## Search for a specified band gap among crystals of space group R3

This memo describes a search among 13 crystals of space group R3 for one with a band gap of 3.2 eV, within 0.1 eV. Candidates are calculated one by one with PBEsol in Quantum ESPRESSO.

The following table summarises the mean nearest-neighbour distance of the candidates, taken from earlier calculations.

```
candidate,mean nearest-neighbour distance (Å)
Fe3Co3Pd,2.4555
KHgAs3O6,1.8858
NaLiHfMoO6,1.9757
BaSr2Al3Si3H3,2.1223
SiGe,2.3827
Li2IrReO6,1.9126
Cr2InCuSe6,2.4858
Co3PdPt3,2.5867
ZnCo4Ge3,2.3417
ScAlGa2Se6,2.5337
Li2SbAsO6,1.9022
Al4Ga3InO12,1.8966
AlGaIn2Se6,2.5552
```

For crystals of space group R3, earlier results indicate that the band gap is mostly smaller where the mean nearest-neighbour distance is larger. This trend is used to select the next candidate.

For ScAlGa2Se6, the first candidate, the calculated band gap is 0.7 eV. To raise the result, the next crystal has a smaller mean nearest-neighbour distance: NaLiHfMoO6, at 1.9757 Å. Its calculation gives 2.3 eV. Since the result falls short of the target, the next candidate should have a smaller mean nearest-neighbour distance. This is Al4Ga3InO12 (1.8966 Å), which gives 3.4 eV. Using a linear estimate from the last two results, the target corresponds to a mean nearest-neighbour distance of about 1.9110 Å. Li2IrReO6 is closest with 1.9126 Å, and its calculation yields 0.2 eV. The result lies below the target, so Li2SbAsO6 is taken next because of its smaller mean nearest-neighbour distance of 1.9022 Å. It gives 3.2 eV. The crystal sought has thus been found after five runs.